Among 9 cadmium vacancies, one with a defect formation energy of 2.50 eV, within 0.10 eV, is sought. The defect formation energy is obtained with PBEsol in Quantum ESPRESSO, one candidate per run. For each candidate, the outward shift of the neighbours from earlier calculations is given below.

```
candidate  crystal structure                                                                 defect  mean outward shift of neighbours (Å)
Ga2CdO4               spinel                                           Cd vacancy, cell of 27 atoms                                   0.0
Cd3Se2S                   Cm                             Cd vacancy (site 5 of 6), cell of 23 atoms                                  -0.2
Cd2TeSe                P-4m2                                           Cd vacancy, cell of 31 atoms                                  -0.3
CdHg3Se4               P-42m  Cd vacancy, −0.5% biaxial strain in the (001) plane, cell of 31 atoms                                  -0.3
CdSiAs2                  R3m                                           Cd vacancy, cell of 27 atoms                                  -0.5
ScAlCdO4                 R3m                                           Cd vacancy, cell of 27 atoms                                   0.0
CdAg               CsCl type                                           Cd vacancy, cell of 31 atoms                                  -0.1
MgZnCdO3                P3m1                                           Cd vacancy, cell of 23 atoms                                   0.1
MnCdS2                   R3m                                           Cd vacancy, cell of 27 atoms                                  -0.1
```

In earlier results for cadmium vacancies, the outward shift of the neighbours and the defect formation energy mostly rise together: a larger outward shift of the neighbours comes with a higher defect formation energy. This is used to select candidates.

Starting with the Cd vacancy in Ga2CdO4, the result is 5.48 eV.

The value exceeds the target, so the search moves to a smaller outward shift of the neighbours. The Cd vacancy in Cd2TeSe, at -0.3 Å, gives 2.50 eV.

This crystal is the one that was looked for, and the search ends here.